Locating the thickness of a film with (001) faces that yields a desired mean nearest-neighbour distance for NbC (rock salt)

For NbC (rock salt), we vary the thickness of a film with (001) faces until the mean nearest-neighbour distance matches 2.1786 Å to within 0.0030 Å, calculated with SevenNet-l3i5 in SevenNet. No setting other than 4.5, 9, 13.4 and 17.9 Å can be sampled.

A first calculation at 4.5 Å returns 2.1356 Å.

The opening run at the edge of the range produced a value that is too low. With one side excluded, the search continues at 9 Å, which yields 2.1694 Å.

The change was in the right direction but too small. Moving further, to 13.4 Å, yields 2.1797 Å.

The search is complete after three runs, since this value matches the target within the tolerance.